We look for the pressure that gives Mo2TeS3 (Imm2) a lattice parameter a of 3.1735 Å, within 0.0030 Å. Each run is a PBE+D3(BJ) calculation in VASP 6.6.1. Runs were possible at a fixed set of settings only. These were 0, 2, 4 and 6 GPa.

At 0 GPa, the calculation gives 3.2289 Å. It is known that pressure usually shortens the lattice parameters. With the value too high, the search turns to 2 GPa. The result there is 3.2086 Å. A linear estimate puts the target at roughly 5.5 GPa. We try 6 GPa, the nearest setting, and get 3.1725 Å. That is within the tolerance, and the search ends.

Here are all the runs from this search, in the order they were carried out.

| pressure (GPa) | a (Å) |
|---|---|
| 0 | 3.2289 |
| 2 | 3.2086 |
| 6 | 3.1725 |